Target: a volume per atom of 30.7 Å³, within 2.0 Å³. Candidates: 13 crystals of two elements. Method: PBE in VASP 6.6.1, one crystal per run. The table below gives the known mean atomic mass of each candidate.

```
candidate	mean atomic mass (u)
Sc2Si3 (P-3m1)	35
TiSb (NiAs type)	85
Rh2Re (P6/mmm)	131
PdB3 (Fm-3m)	35
Li5Au3 (Im-3m)	78
AlN (Pnnm)	20
TmI4 (Ccce)	135
TlF3 (ReO3 type)	65
Sr2Cl3 (P-3m1)	56
Ba2S (Pmma)	102
TiTe2 (P4_2/nmc)	101
Cs2Au (CdI2 type)	154
BiTe3 (Cu3Au type)	148
```

Among crystals of two elements, a higher mean atomic mass has mostly gone with a larger volume per atom in earlier results, and this guides which candidate to try next.

We start with Rh2Re. It gives 14.4 Å³. That is below the target, so the next candidate should have a higher mean atomic mass: BiTe3, whose mean atomic mass is 148 u. It gives 29.3 Å³. That meets the requirement, and this crystal is the one the search was after. The search took two runs.